Searching among crystals of three elements for a target maximum zone-centre phonon frequency without LO shift

Among 11 crystals of three elements, we search for one with a maximum zone-centre phonon frequency without LO shift of 586.41 cm⁻¹ within 20.00 cm⁻¹, calculating each candidate separately with PET-OMat-S in UPET 0.3.1.

The bulk modulus of each candidate is known from earlier calculations and is listed in the table below.

```
candidate  structure  bulk modulus (GPa)
InB2Sb3         Imm2                  66
TaAl2Co       I4/mmm                 139
CoCu2Ag       P4/mmm                 132
Ni3SiGe         Cmcm                 161
Ta2Nb3N5          C2                 330
Cu2RhIr         P3m1                 201
AgPN2          I-42d                 174
ZrSi2N3        P-3m1                 222
Al3Cu2Ag      P4/mmm                 101
ZnRuB4          Pmm2                 203
InAu10Bi          C2                 110
```

The choice was guided by earlier results for crystals of three elements, among which those with a higher bulk modulus mostly also have a higher maximum zone-centre phonon frequency without LO shift.

Starting with Cu2RhIr, the calculated maximum zone-centre phonon frequency without LO shift is 242.39 cm⁻¹. This is too low, so a crystal with a higher bulk modulus is next: Ta2Nb3N5, whose bulk modulus is 330 GPa. It gives 587.55 cm⁻¹. The search stopped here, since this crystal gives the required value within the tolerance.